Which of the crystals that contain tin has the wanted band gap

Which of these 12 crystals that contain tin reaches a band gap of 5.6 eV within 0.1 eV? Running them in turn with WC in GPAW 26.7.0. Structures were relaxed beforehand with a different method, r2SCAN. Each candidate's mean atomic mass is already available. Here it is.

| candidate | structure | mean atomic mass (u) |
|---|---|---|
| AgSn | NiAs type | 113 |
| Tl2SnBr6 | Fm-3m | 112 |
| Ge3SnO8 | C2 | 39 |
| K2SnF6 | Fm-3m | 35 |
| Tl2SnCl6 | Fm-3m | 82 |
| Nb12Al2GaSn | Fm-3 | 85 |
| HfSiSn2O8 | R3m | 48 |
| SrCdSn2P4 | I-4 | 70 |
| Hf2GeSnO8 | Pmmm | 56 |
| K2SnCl6 | Fm-3m | 46 |
| Tl2SnI6 | Fm-3m | 143 |
| SnO2 | P6_222 | 50 |

For crystals that contain tin, a higher mean atomic mass mostly goes with a smaller band gap. That is from earlier results. We use it to pick the next candidate.

Started with SrCdSn2P4. Got 0.2 eV. Too low a result points to a lower mean atomic mass, and K2SnF6, at 35 u, is calculated next, yielding 5.6 eV. Result for K2SnF6 is 5.6 eV, close enough to 5.6 eV. Search ends after two runs.